## Locating the strain along [110] under uniaxial stress at which ZrHfN2F2 (P-4m2) reached the desired band gap

The search concerned ZrHfN2F2 (P-4m2): at which strain along [110] under uniaxial stress would its band gap be 5.065 eV, within 0.010 eV? It was carried out with HSE06@PBE in GPAW 26.7.0. Relaxation of the crystal structures had been carried out earlier, with PBEsol. Calculations could be performed at 0, +1, +2 and +3 %, and at these settings alone.

A first run was made at 0 %. It gave 5.099 eV.

The first run used the extreme setting at one end of the available range, and its value was already too high. Only settings on one side of it could therefore bring the value down, and the next run used +1 %, which gave 5.060 eV.

It fell within the tolerance, so the search stopped at this point.